At which pressure does the lattice parameter c of GeSb2Se4 (I-4m2) reach 10.91 Å, within 0.02 Å? I ran PET-OMAD-S calculations in UPET 0.3.1 to find out. The settings we could run are 0, 2, 4, 6 and 8 GPa. Nothing in between was computed.

Starting point 4 GPa, result 10.80 Å.

Pressure usually shortens the lattice parameters. Given that the value is too low, 0 GPa is the sensible next setting, and it gives 11.06 Å.

A linear estimate gives about 2.3 GPa. The closest available setting is 2 GPa, with 10.92 Å.

That is within the tolerance, so the search stops here.